Find the biaxial strain in the (010) plane for which the density of TiVP2 (Imm2) is 4.613 g/cm³, to within 0.009 g/cm³. The density comes from r2SCAN calculations in VASP 6.6.1. The available settings are 0, +0.8, +1.6 and +2.4 %. There are no runs at any other setting.

The first calculation, at +0.8 %, yields 4.588 g/cm³. We know that stretching a crystal usually lowers its density. With the current value too low, that points to 0 %, and the run there gives 4.632 g/cm³. So the target of 4.613 g/cm³ is bracketed by the neighbours 0 % and +0.8 %, yet both fall outside the tolerance. That ends the search with no setting found. 0 % is closest, giving 4.632 g/cm³. On a straight line between the two, the target would sit at about +0.35 %.